### Screening crystals of three elements by their volume per atom

We wish to identify which of 10 crystals of three elements comes within 0.7 Å³ of a volume per atom of 10.5 Å³. Each candidate is calculated separately in the unnamed plane-wave code with PBE. The table below gives the mean atomic mass of each candidate, which is known in advance.

| candidate | mean atomic mass (u) |
|---|---|
| BaCd3Se4 (Fmmm) | 98.8 |
| Y2SiO (P6/mmm) | 55.5 |
| MnBi4Se7 (C2/m) | 120.3 |
| CdSb2C (I-42d) | 92.0 |
| CaLi2O2 (P-3m1) | 17.2 |
| Ba2SnC6 (P4/mmm) | 51.7 |
| CaRu2O5 (P4/mmm) | 40.3 |
| AlB3P4 (P6mm) | 22.9 |
| ZnBe2O3 (Cc) | 21.9 |
| BaTiO3 (Amm2) | 46.6 |

For crystals of three elements, earlier results suggest a simple rule: where the mean atomic mass is higher, the volume per atom is mostly larger as well. We let this rule guide the search.

A first calculation is made for AlB3P4. The result is 13.6 Å³. Since the value is too high, the next candidate should have a lower mean atomic mass. We take CaLi2O2 (17.2 u) and find 10.7 Å³. This crystal meets the target within the tolerance, which concludes the search.